### Target basal-plane product of resistivity and mean free path of Al3Pt2 (P-3m1) via control of pressure

Objective: find the pressure at which the basal-plane product of resistivity and mean free path of Al3Pt2 (P-3m1) reaches 13.68 ×10⁻¹⁶ Ω m² within 0.08 ×10⁻¹⁶ Ω m². Each run is a PBEsol calculation in the unnamed code. Runs are available only at the following settings: 0, 5, 10 and 20 GPa.

First run: setting 20 GPa, result 13.46 ×10⁻¹⁶ Ω m². The initial run, at the outermost available setting, gave a value that is too low. One side of the range is left. 10 GPa is tried next and yields 13.85 ×10⁻¹⁶ Ω m². Since the target of 13.68 ×10⁻¹⁶ Ω m² lies between the results for the adjacent settings 10 GPa and 20 GPa, and neither is within the tolerance, the search stops here. Best result: 10 GPa, with 13.85 ×10⁻¹⁶ Ω m². The straight line joining both results crosses the target at roughly 14.4 GPa.